The question here is which of 13 single layers has an ionisation energy of 6.99 eV, to within 0.06 eV. I calculated the ionisation energy of the candidates one after another with HSE06+D3(BJ), using VASP. The structures used here had been relaxed with PBE+D3(BJ) in advance. The following table gives the previously calculated band gap for each candidate.

```
candidate,band gap (eV)
GeSn2Se6,1.00
InS,2.84
GaS,3.36
PbO,3.70
SnSeS,1.65
Bi2Se2S,1.55
CdI2,3.44
BiSb3Te6,1.12
InTe,2.35
MgZnBr4,4.85
Bi2Te3,1.51
Al2SeS,2.87
InSe,2.50
```

I chose candidates using a trend seen in earlier results for single layers: those with a larger band gap mostly also have a higher ionisation energy.

The first candidate was Al2SeS, for which I obtained an ionisation energy of 6.61 eV. The value falls short of the target. I therefore chose a candidate with a larger band gap, namely CdI2 (3.44 eV), and obtained 6.96 eV. This agrees with 6.99 eV within the tolerance, so no further candidates needed to be examined.